## Finding the biaxial strain in the (0001) plane at which Si3N4 (P6_3/m) reaches a set minimum optical phonon frequency

The task is to find the biaxial strain in the (0001) plane at which Si3N4 (P6_3/m) has a minimum optical phonon frequency of 169.0 cm⁻¹, within 1.0 cm⁻¹. The runs use PBEsol in the unnamed code. Results can be obtained for -2.4, -1.6, -0.8 and 0 %, and for no other settings.

The first run, at 0 %, gives 174.1 cm⁻¹.

At the outermost setting the value was already too high. The remaining settings therefore all lie on one side, and -1.6 % comes next, giving 161.7 cm⁻¹.

Drawing a straight line through the last two results puts the target at about -0.66 %, so -0.8 % is run next and gives 168.3 cm⁻¹.

Since this lies within the tolerance of the target value, no further runs are needed.